YNbO4 (I-4m2): vary pressure until the band gap is 1.93 eV (tolerance 0.01 eV). Calculated with PBEsol using Quantum ESPRESSO 7.5. Runs are available only at 0, 4, 8 and 12 GPa.

Start at 0 GPa. Result: 1.91 eV. Result of the first run is below the target. That run already sat at the limit of the range, so the search can only move one way. 4 GPa gives 1.96 eV. Neither 0 GPa nor 4 GPa gives a value within tolerance, although the target of 1.93 eV lies between the two results and no setting exists between them. 0 GPa is nearer, at 1.91 eV. Interpolated setting for the target: about 1.6 GPa.